The task is to find, among 14 crystals of space group Pm, one whose minimum direct gap is 3.2 eV, within 0.1 eV. Candidates are calculated one after another with HSE06@PBE in GPAW. All structures used here come from a prior relaxation with rev-vdW-DF2. Below, each candidate appears with its mean atomic mass, which is already known.

| candidate | mean atomic mass (u) |
|---|---|
| Sn8Te2Se3S3 | 96.1 |
| AlB5As6 | 44.2 |
| Ge4S3O | 50.3 |
| CdSnO2 | 65.8 |
| Ge4SeS3 | 58.2 |
| Ge2Sn2TeS3 | 75.8 |
| SiAs2TeO8 | 36.1 |
| WSiAs2O8 | 40.8 |
| Pb8TeSe5S2 | 140.3 |
| Mo4Te7Se | 113.0 |
| HfPtSe3S | 107.1 |
| SnPb3O4 | 100.5 |
| W4Te7S | 138.4 |
| Mo4TeSe4S3 | 77.0 |

We choose candidates with one rule in mind: in earlier results for crystals of space group Pm, those with a higher mean atomic mass mostly had a smaller minimum direct gap.

The calculation for CdSnO2, our first candidate, gives a minimum direct gap of 2.6 eV. Because the result is too low, AlB5As6 is calculated next. Its mean atomic mass of 44.2 u is lower, and it yields 1.4 eV. This step, to AlB5As6, went against the expected trend and away from the target. So the mean atomic mass is only part of the picture, and the search continues. Because the result is too low, SiAs2TeO8 is calculated next. Its mean atomic mass of 36.1 u is lower, and it yields 3.2 eV. This is the crystal we were looking for, so the search ends here.